Using VASP 6.6.1 with PBEsol, we search for the share of La replaced by Pb that brings the entropy at 298 K of LaTe (rock salt) to 48.77 J/(K·mol of atoms) within 0.50 J/(K·mol of atoms). The accessible settings are restricted to 0, 25, 75 and 100 %.

We begin at 75 % and obtain 53.66 J/(K·mol of atoms). Too high, but the trend is not yet known. A second run at 0 % yields 44.88 J/(K·mol of atoms).

A linear estimate from the last two runs points to about 33 %. We run the nearest setting, 25 %, and obtain 48.70 J/(K·mol of atoms). This is within tolerance of the target, and no further runs are needed.